### Crystals of space group R-3 that contain selenium screened by mean nearest-neighbour distance

Which of 9 crystals of space group R-3 that contain selenium has a mean nearest-neighbour distance of 2.442 Å, within 0.030 Å? Candidates are calculated one by one with r2SCAN in VASP. For all candidates, the mean atomic mass is available beforehand:

| candidate | mean atomic mass (u) |
|---|---|
| WSe3O12 | 38 |
| AlInSe3 | 76 |
| WSeO6 | 45 |
| CoNiSe3 | 71 |
| Mg6TeSeO12 | 27 |
| W3SeO12 | 51 |
| LaScB2Se6 | 68 |
| PdPt3Se8 | 110 |
| TlMo6Se8 | 94 |

For crystals of space group R-3 that contain selenium, a higher mean atomic mass has mostly come with a larger mean nearest-neighbour distance in earlier results, and the choice uses this.

First up: WSe3O12. Result: 1.804 Å.

Below target, so AlInSe3 is chosen for its higher mean atomic mass of 76 u. It yields 2.572 Å.

Linear estimate from the last two results: a mean atomic mass near 70 u. Of the remaining candidates, CoNiSe3, at 71 u, comes nearest. Result: 2.362 Å.

In total, three runs were made. Following the rule that guided the search, the results point to a mean atomic mass between 71 u and 76 u. No untried candidate has a mean atomic mass there. The closest one was CoNiSe3, at 2.362 Å. This ends the search without a match.